## Locating the biaxial strain in the (111) plane that gives AlN (zinc blende) a chosen volume per atom

The aim is to find the biaxial strain in the (111) plane at which the volume per atom of AlN (zinc blende) reaches 10.930 Å³, to within 0.020 Å³. Calculations with PBE in ABINIT 10.8.3 are used for this. The choice of setting is confined to 0, +0.75, +1.5 and +2.25 %.

Starting at +2.25 % gives 11.074 Å³.

Because stretching a crystal usually gives it more volume, a value that is too high points towards +1.5 %. That setting yields 10.939 Å³. That meets the target of 10.930 Å³ within the tolerance, and the search stops after two runs.